To find the strain along [100] under uniaxial stress that gives NiPt5SiGe3 (Amm2) a mean nearest-neighbour distance of 2.4799 Å within 0.0003 Å, I ran MACE-MPA-0 calculations in MACE. We can only run the calculations at -3, -2, -1 and 0 %.

The first run, at 0 %, gives 2.4805 Å. The value so far is too high. Since stretching a crystal usually moves its atoms apart, the next run was −2 %, which gave 2.4737 Å. The results at −2 % and 0 % bracket the target. At −1 %, between them, the value is 2.4798 Å. This meets the target of 2.4799 Å within the tolerance, and the search stops after three runs.

Here are the runs, in the order in which they were made:

| strain (%) | mean nearest-neighbour distance (Å) |
|---|---|
| 0 | 2.4805 |
| −2 | 2.4737 |
| −1 | 2.4798 |